This search looks for the biaxial strain in the (0001) plane at which the volume per atom of Sn3SeS5 (P3m1) hits 23.08 Å³ to within 0.03 Å³, using PET-OMat-S+D3(BJ) as implemented in UPET. Runs are possible only at -2.25, -1.5, -0.75 and 0 %.

A first calculation at -2.25 % yields 22.69 Å³. Our last value was too low, and since stretching a crystal usually gives it more volume, we know where to look next. The run at -0.75 % gives 23.06 Å³. This is close enough to the target of 23.08 Å³, and the search stops after two runs.